**Selecting from crystals that contain tin by estimated Vickers hardness**

The task is to find, among 10 crystals that contain tin, a crystal whose estimated Vickers hardness is 5.13 GPa, to within 0.10 GPa. Each candidate is calculated in turn with PET-OMat-S in UPET. For each candidate, the volume per atom is known from earlier calculations:

| candidate | structure | volume per atom (Å³) |
|---|---|---|
| Si14GeSn | P-4m2 | 21.4 |
| SiSn3C4 | P-43m | 14.7 |
| Si5Ge5SnC | Cm | 20.7 |
| SiGeSn2 | P3m1 | 29.0 |
| Si6GeSn5 | P31m | 26.8 |
| Si2Ge3Sn3 | Fmm2 | 27.4 |
| Si2Ge7Sn3 | Cm | 26.2 |
| Si7Sn | P-4m2 | 22.1 |
| Si11Sn | C2 | 21.4 |
| Si4Ge4SnC | R3m | 20.8 |

The choice is guided by earlier results for crystals that contain tin. In these, a larger volume per atom mostly comes with a lower estimated Vickers hardness.

We begin with Si6GeSn5. Its estimated Vickers hardness comes out as 5.58 GPa. Too high. Si2Ge3Sn3, with a larger volume per atom of 27.4 Å³, comes next. It yields 5.13 GPa. With this result the search ends: this crystal is the one that was looked for.